**Biaxial strain in the (10-10) plane as a control on the mean nearest-neighbour distance of SiC (wurtzite)**

This search targets a mean nearest-neighbour distance of 1.9058 Å, within 0.0007 Å, for SiC (wurtzite). The variable is the biaxial strain in the (10-10) plane, and PBE calculations in VASP 6.6.1 supply each value. Only the settings 0, +1.5, +3 and +4.5 % enter the calculations, so the answer must come from among them.

A first run at 0 % returns 1.8925 Å. The current result is too low, and stretching a crystal usually moves its atoms apart. The next run therefore uses +1.5 % and yields 1.8981 Å. The two most recent runs define a straight line that meets the target at about +3.6 %. The run at +3 %, the nearest available setting, gives 1.9027 Å. Drawing a straight line through the two latest results puts the target near +4.0 %. At +4.5 %, the closest setting on offer, the result is 1.9063 Å. This meets the target of 1.9058 Å within the tolerance, so no further runs are needed.